## The biaxial strain in the (001) plane at which Al5Ni2Cu2Ir (Cm) reaches a target volume per atom

The aim was to find the biaxial strain in the (001) plane that brings the volume per atom of Al5Ni2Cu2Ir (Cm) to 14.18 Å³, within 0.03 Å³. The calculations used PET-OMat-S in UPET 0.3.1. No setting other than -2, -1, 0, +1 and +2 % is accessible to the calculations.

At 0 %, the first calculation gave 13.84 Å³.

So far the result is too low. It is known that stretching a crystal usually gives it more volume. The search therefore moves to +1 %. There the value is 14.02 Å³.

Drawing a straight line through the last two results gives about +1.9 % for the target. The closest setting available, +2 %, gave 14.20 Å³.

This lies within the tolerance of the target value. No further runs are needed.

The runs described in this section are listed below in the order of execution.

| strain (%) | volume per atom (Å³) |
|---|---|
| 0 | 13.84 |
| 1 | 14.02 |
| 2 | 14.20 |